Matching a required band gap within crystals that contain gallium

Using PBEsol in GPAW 26.7.0, we calculate the band gap of 14 crystals that contain gallium in sequence until one reaches 2.8 eV within 0.1 eV. Prior relaxation of the structures used PBE.

For all candidates, the mean atomic mass is available beforehand:

| candidate | mean atomic mass (u) |
|---|---|
| TaNbGa6 (Cmme) | 86.5 |
| Al2GaInAs2P2 (P3m1) | 56.3 |
| Al2GaP3 (Imm2) | 36.1 |
| Ga2SbP (P3m1) | 73.0 |
| ScAlGa2N4 (Pm) | 33.4 |
| YGa2N3 (P3m1) | 45.1 |
| Lu2GaInO6 (P-6m2) | 63.0 |
| GaTlCu2S4 (I-4) | 66.2 |
| Li4Y3GaSe8 (R3m) | 62.2 |
| GaAlN2 (Pmn2_1) | 31.2 |
| Ga2AuPb2 (Aea2) | 150.2 |
| Sc2GaInO6 (P-3m1) | 37.0 |
| Ga2In2Te3Se (Fmm2) | 103.9 |
| Al5GaP6 (P31m) | 32.5 |

The choice of the next candidate follows a trend seen in earlier results for crystals that contain gallium: a higher mean atomic mass mostly accompanies a smaller band gap.

The first candidate is Sc2GaInO6, with a band gap of 1.9 eV. This is too low, so a crystal with a lower mean atomic mass follows: Al5GaP6, with 32.5 u. It gives 1.6 eV. The result for Al5GaP6 moved away from the target, against the rule of thumb, so mean atomic mass does not account for everything. Since the value lies below the target, we choose GaAlN2, a crystal with a lower mean atomic mass (31.2 u). It returns 2.8 eV. After three runs, this crystal is identified as the one sought.